Which of 10 crystals of the CdI2 type has an elastic constant C12 of 25.29 GPa, within 4.00 GPa? We calculate the elastic constant C12 for one candidate at a time, using PET-OMAD-S in UPET. Below is the formation energy of each candidate. These numbers are from earlier calculations.

```
candidate,formation energy (eV/atom)
Nb2Mo,-0.063
SrGe2,-0.542
BaSi2,-0.412
SrSi2,-0.421
CaSi2,-0.408
CaGe2,-0.512
Al2Mo,-0.151
LiAg2,-0.101
BaGe2,-0.550
LiCu2,0.017
```

Among crystals of the CdI2 type, a higher formation energy mostly goes with a higher elastic constant C12. This is known from earlier results. It guided my choice.

We start with Al2Mo. The result is 119.31 GPa. Since the result is too high, we look for a lower formation energy. BaGe2 has -0.550 eV/atom. Its result is 25.80 GPa. This is within the tolerance. So this crystal is the one, found after two runs.